**Finding the pressure that gives BN (P6_3/mmc) the wanted minimum optical phonon frequency**

To find the pressure that brings the minimum optical phonon frequency of BN (P6_3/mmc) to 80.47 cm⁻¹, within a tolerance of 3.00 cm⁻¹, a sequence of rev-vdW-DF2 calculations was run with VASP. Calculations are available only at 0, 2, 4 and 8 GPa, so the answer has to be drawn from these settings.

The first run, at 0 GPa, gives 47.43 cm⁻¹. A value that is too low at the very end of the range leaves only the settings on one side to be tried, and the search accordingly moved to 4 GPa, where the result was 71.44 cm⁻¹. Moving in the right direction without yet reaching the target, the search proceeds to 8 GPa, where the result is 88.48 cm⁻¹. No available setting satisfies the target of 80.47 cm⁻¹. The results for the adjacent settings 4 GPa and 8 GPa lie on either side of it without coming within the tolerance, and the nearer of them, 8 GPa, gives 88.48 cm⁻¹. Interpolating linearly between the two suggests that the target would be reached at about 6.1 GPa.

Taken together, these calculations are summarized below in the order in which they were made.

| pressure (GPa) | min. optical phonon at Γ (cm⁻¹) |
|---|---|
| 0 | 47.43 |
| 4 | 71.44 |
| 8 | 88.48 |